Matching a required formation energy within a set of crystals of space group P4mm that contain phosphorus

Target: a formation energy of 0.178 eV/atom, within 0.040 eV/atom, among 12 crystals of space group P4mm that contain phosphorus. Each candidate is calculated with PET-MAD-S 1.6 in UPET, one after the other. The table below collects the mean nearest-neighbour distance of all candidates, as obtained in earlier calculations.

| candidate | mean nearest-neighbour distance (Å) |
|---|---|
| K2Mg2SbP | 2.994 |
| CsTi2PC | 2.410 |
| Zr2Ge2PF | 2.609 |
| BaZn2AsP | 2.615 |
| Cu2GeBiP | 2.538 |
| KTi2PC | 2.339 |
| Na2Mg2SbP | 2.808 |
| In3Au3P2N2 | 2.339 |
| Na2Tl2PBr | 2.887 |
| Cu2GeSbP | 2.525 |
| Rb2Mg2SbP | 3.036 |
| RbTi2PC | 2.370 |

Earlier results for crystals of space group P4mm that contain phosphorus show that those with a larger mean nearest-neighbour distance mostly have a lower formation energy. The search uses this to choose the next candidate. Calculation of In3Au3P2N2 comes first and gives 0.567 eV/atom. With the value too high, Cu2GeSbP follows, with a larger mean nearest-neighbour distance of 2.525 Å. It yields 0.162 eV/atom. This crystal is the one that was looked for, and the search ends after two runs.